### A search through crystals of four elements for a given band gap

The task is to pick out, among 12 crystals of four elements, one with a band gap of 1.447 eV, within 0.200 eV. Each candidate is calculated in turn with B3LYP in VASP 6.6.1. The crystal structures used here had previously been brought to equilibrium with PBEsol. For every candidate, the mean atomic mass is known in advance and given in the following table.

```
candidate,structure,mean atomic mass (u)
TaNb3As2P2,Cm,83.93
Cs2ScTlCl6,Fm-3m,72.79
Ta2MnSnO8,C2/m,55.29
Al4SbAsP2,Pm,45.82
AlGa2In3As6,P31m,80.03
Sr2ZrTiO6,Fm-3m,41.03
MgTiBi2O6,R-3,58.61
AlGaCu2O4,P-3m1,35.97
Ga2TeSeS,Cc,75.62
Cd3Hg2Te4S,Cm,128.09
Al2GaInO6,R3,33.45
Mg2Zn2Te3Se,Pm,80.14
```

Past results for crystals of four elements suggest that a higher mean atomic mass mostly comes with a smaller band gap. The search leans on that tendency when picking candidates.

The first candidate is AlGaCu2O4, and its band gap comes out at 3.350 eV.

That is too high, so the next candidate should have a higher mean atomic mass: Ga2TeSeS, with 75.62 u. It gives 2.227 eV.

The value lies above the target. A higher mean atomic mass is needed, and TaNb3As2P2, with 83.93 u, gives 0.000 eV.

Joining the last two results with a straight line points to a mean atomic mass of about 78.53 u. Among those still untried, AlGa2In3As6 (80.03 u) is nearest, and its result is 1.035 eV.

After four runs, the search ends without a match. Judging by the results gathered so far and the rule that steered the search, the crystal we are looking for should have its mean atomic mass somewhere between 75.62 u and 80.03 u, yet none of the candidates still untried falls in that window. The nearest result came from AlGa2In3As6, at 1.035 eV.